The target was a volume per atom of 23.470 Å³, within 0.700 Å³, among 16 crystals of four elements. Calculations used MACE-MPA-0+D3(BJ) in MACE, one candidate at a time. For all candidates, the mean atomic mass was known beforehand:

| candidate | mean atomic mass (u) |
|---|---|
| BaCaSb4O12 (P-31m) | 48 |
| ZrHfVS6 (P3m1) | 57 |
| Mg2ZnCdO4 (Pm) | 36 |
| Mg4ZnCdO6 (Cm) | 31 |
| CsCdN3O6 (R3) | 35 |
| Li2TaPO6 (P4/m) | 32 |
| Mg2Zn2SeS3 (Amm2) | 44 |
| Sr2NbBiO6 (I4/m) | 57 |
| ZrHfSe2S2 (P-3m1) | 82 |
| Pb4BiSb3O14 (R-3m) | 74 |
| ScAlBi2O6 (P-6m2) | 59 |
| Zn3Cd2Se2S3 (R3m) | 68 |
| Li2NbBiO6 (Amm2) | 41 |
| In4Te2SeS (Cm) | 103 |
| RbHfAgTe3 (P2_1/m) | 126 |
| K4NaAgCl6 (Cmmm) | 42 |

Earlier data on crystals of four elements linked a higher mean atomic mass with a larger volume per atom in most cases. This relation, limited to crystals of four elements, directed the search.

Candidate 1, Pb4BiSb3O14, gave a volume per atom of 14.510 Å³.

The result lay below the target. The next candidate, In4Te2SeS, had a higher mean atomic mass (103 u) and gave 31.837 Å³.

The last two results, joined by a straight line, pointed to a mean atomic mass of about 89 u. Among the remaining crystals, ZrHfSe2S2 was closest at 82 u, giving 23.472 Å³.

Target met by ZrHfSe2S2: 23.472 Å³, after three runs.